## Using the biaxial strain in the (100) plane to bring the mean nearest-neighbour distance of CoNiSi2 (Pmn2_1) to a chosen value

The question was at which biaxial strain in the (100) plane the mean nearest-neighbour distance of CoNiSi2 (Pmn2_1) would reach 2.2730 Å, within 0.0010 Å, and we answered it with PET-OMat-S calculations in UPET. Only the settings -2, -1, 0, +1 and +2 % are admissible for the calculations.

We started at −1 % and got 2.2762 Å.

At this point the value was too high. We knew that stretching a crystal usually moves its atoms apart, so we moved to −2 %, which gave 2.2736 Å.

So we had hit the target within the tolerance and stopped.